**A search among crystals that contain zinc for a given effective hole mass**

The goal was to identify which of 12 crystals that contain zinc has an effective hole mass of 0.72 mₑ to within 0.06 mₑ. For this purpose, the effective hole mass was calculated with PBE in Quantum ESPRESSO, one candidate after another.

The following table gives, for each candidate, the minimum direct gap known from earlier calculations.

| candidate | minimum direct gap (eV) |
|---|---|
| MgZn6O7 (Imm2) | 0.912 |
| MgZn3Cd2O6 (C222) | 0.550 |
| Zn2TeSe (P3m1) | 0.433 |
| MgZnCd2Se4 (I-4) | 1.099 |
| Mg2ZnCdO4 (P4mm) | 1.764 |
| Zn3P2O8 (C2/c) | 3.455 |
| Zn6Te2Se3S (P3m1) | 0.327 |
| MgZnCl4 (Cmmm) | 3.288 |
| ZnCdSe2 (P-4m2) | 0.680 |
| ZnCd4S5 (Imm2) | 1.105 |
| ZnSn2PbO4 (I4mm) | 1.710 |
| ZnBeCdTe3 (P3m1) | 1.066 |

Earlier results for crystals that contain zinc link a larger minimum direct gap to a larger effective hole mass in most cases, and this tendency served as a guide in choosing among them.

We began with MgZnCl4, for which the calculation yields 1.58 mₑ. This is above the target, so we turned to a crystal with a smaller minimum direct gap, namely Mg2ZnCdO4 (1.764 eV), which gives 0.72 mₑ. This candidate is accordingly the crystal in question, which brought the search to an end.